# Tuning the lattice parameter b of Al2Ga2AsP3 (Amm2) by share of Ga replaced by In

Target: lattice parameter b of Al2Ga2AsP3 (Amm2) equal to 7.79 Å ± 0.01 Å, varying the share of Ga replaced by In. Method: PET-OMAD-S, run in UPET. Calculations are available only at the following settings: 0, 25, 50, 75 and 100 %.

The first run, at 75 %, gives 8.01 Å.

The value exceeds the target, and the direction of the dependence is not yet known. A second run at 100 % gives 8.07 Å.

The last step went the wrong way, so the next run is at 25 %, on the other side. It gives 7.87 Å.

The last step fell short of the target. A run further along, at 0 %, yields 7.79 Å.

The deviation from 7.79 Å is within the tolerance. The search is complete after four runs.